The goal is to find the pressure at which the band gap of Sc3GaO6 (R3) comes to 4.185 eV, give or take 0.010 eV. The tool for this is LDA, run in CP2K 2026.2. The geometries used here were relaxed in advance with PBEsol. Runs were possible at a fixed set of values, namely 0, 5, 10 and 20 GPa.

A first run at 5 GPa returns 4.218 eV. The result lies above the target. A second run, at 20 GPa, is needed to find the direction. It yields 4.271 eV.

Following a straight line through the last two points leads to about -4.3 GPa. The nearest setting on offer is 0 GPa, and it yields 4.162 eV. The search stops here with no setting that fits. Neighbouring settings 0 GPa and 5 GPa give results on either side of 4.185 eV. Neither is within the tolerance. Setting 0 GPa comes closest, with 4.162 eV. Linear interpolation puts the target at around 2.1 GPa.